The aim is to find, among 10 crystals that contain carbon, one with a shear modulus of 72.70 GPa, to within 10.00 GPa. Candidates are calculated one after another with Tersoff, using LAMMPS. The table below collects the mean nearest-neighbour distance for every candidate, as found in earlier calculations.

```
candidate          mean nearest-neighbour distance (Å)
Si7C (P-43m)                                     2.080
SiC7 (P-43m)                                     1.616
Si9C (R3m)                                       2.209
SiC (zinc blende)                                1.888
SiC (I-4m2)                                      1.821
SiC3 (Imm2)                                      1.623
Si3C (Imm2)                                      1.906
Si9C (Imm2)                                      2.163
SiC (wurtzite)                                   1.888
SiC (P6_3mc)                                     1.871
```

To choose among the candidates, we use what earlier results show for crystals that contain carbon: a larger mean nearest-neighbour distance mostly comes with a lower shear modulus.

1. For SiC3, the first candidate, the result is 438.24 GPa.
2. That is above the target, so the next candidate has a larger mean nearest-neighbour distance: Si9C (R3m), at 2.209 Å. It gives 53.18 GPa.
3. A linear estimate through the last two points gives a mean nearest-neighbour distance of about 2.179 Å. The remaining crystal closest to that is Si9C (Imm2), at 2.163 Å. It comes out at 58.54 GPa.
4. The linear estimate from the last two results is a mean nearest-neighbour distance of about 2.041 Å. The closest remaining candidate is Si7C (2.080 Å). It gives 70.69 GPa.

Since this lies within the tolerance, the search ends with this crystal.